Which of 8 crystals of space group P4/mmm that contain oxygen has a minimum direct gap of 3.24 eV, within 0.02 eV? We calculate the minimum direct gap one candidate at a time with B3LYP in the unnamed code. Before these calculations, all structures were relaxed with a different method, r2SCAN.

The following table gives the known mean atomic mass for all candidates.

```
candidate,mean atomic mass (u)
Sr2NbAlO6,39
Ba2TiSnO6,54
RbKNb2O6,41
HfTiGe2O6,47
Ba2HfTiO6,60
HfTiPb2O6,74
Ba2ZrTiO6,51
Sr2HfTiO6,50
```

In earlier results for crystals of space group P4/mmm that contain oxygen, the mean atomic mass and the minimum direct gap mostly rose together, with a higher mean atomic mass matching a larger minimum direct gap. This informs which candidate comes next.

The first result, for Sr2NbAlO6, is 2.74 eV. Since the value is below the target, we turn to Ba2TiSnO6, with a higher mean atomic mass of 54 u. It returns 3.81 eV. Linear estimate from the last two results: a mean atomic mass of about 46 u. The nearest remaining candidate, HfTiGe2O6 at 47 u, gives 3.23 eV. This is within the tolerance, so this crystal is the one sought.